## Which strain along [001] under uniaxial stress gives TiCrN2 (P4/mmm) the right Fermi velocity

Here we're looking for the strain along [001] under uniaxial stress that gives TiCrN2 (P4/mmm) a Fermi velocity of 5.23 ×10⁵ m/s, within 0.01 ×10⁵ m/s. The calculations are done with PBE in VASP. We can only run it at -3, -2, -1 and 0 %, so those are the settings to pick from.

Our first run is at 0 %, and it comes out at 5.37 ×10⁵ m/s. Too high on the first try, and that was at the end of the range, so there is nothing further in that direction. We go to −2 %, which comes out at 5.29 ×10⁵ m/s. A linear estimate based on the last two runs says about −3.5 %. The nearest setting we have is −3 %, giving 5.22 ×10⁵ m/s. That lands inside the tolerance around the target of 5.23 ×10⁵ m/s, so we stop.

Here is the whole sequence of runs, first to last.

| strain (%) | mean Fermi velocity (×10⁵ m/s) |
|---|---|
| 0 | 5.37 |
| −2 | 5.29 |
| −3 | 5.22 |